Of 10 films with (10-10) faces, which reaches an ionisation energy of 4.67 eV (tolerance 0.07 eV)? Each candidate is calculated in turn with HSE06 in VASP. The crystal structures were relaxed beforehand with PBE.

Band gap of each candidate, from earlier calculations:

```
candidate           crystal structure                    film  band gap (eV)
HfSiO4(10-10)                  P6_3mc                   5.1 Å           6.07
SnPb2Te2Se(10-10)               P-3m1                  15.7 Å           0.88
LaCuO2(10-10)                    R-3m                   6.7 Å           1.31
AlP(10-10)                   wurtzite                  16.8 Å           2.55
MgO(10-10)                   P6_3/mmc                  15.2 Å           4.52
CdPbTe2(10-10)                   R-3m                   7.8 Å           1.40
B6As2PN3(10-10)                  P31m                  13.4 Å           0.97
Sc4Al3Ga2N9(10-10)                  –  8 Å, Ga at the surface           0.91
CdZnS2(10-10)                  P6_3mc                  10.4 Å           2.21
PbS(10-10)                     P6_3mc                   7.1 Å           1.49
```

Among films with (10-10) faces, those with a larger band gap have mostly had a higher ionisation energy in earlier results. The choice follows this trend.

First run on MgO(10-10): 6.38 eV.

A smaller band gap should lower the result. Candidate CdZnS2(10-10) (2.21 eV) gives 6.26 eV.

The result is too high. The next candidate is SnPb2Te2Se(10-10), with a smaller band gap of 0.88 eV. It gives 4.71 eV.

This crystal is the one sought. Search complete.